At which biaxial strain in the (0001) plane does the minimum direct gap of ScInO3 (P6_3/mmc) reach 4.913 eV, within 0.020 eV? This is determined by calculations with GLLB-SC in GPAW. All calculations were performed on structures previously relaxed with PBEsol. No settings other than -0.75, 0, +0.75 and +1.5 % were considered in the calculations.

The value obtained in the first run, at 0 %, is 4.779 eV.

As the value is too low and a single run gives no direction, a further run at +0.75 % is required. It gives 4.658 eV.

A straight line through the last two runs reaches the target at about -0.83 %. The nearest available setting is -0.75 %, which gives 4.902 eV.

This value lies within the tolerance, so the search was concluded after three runs.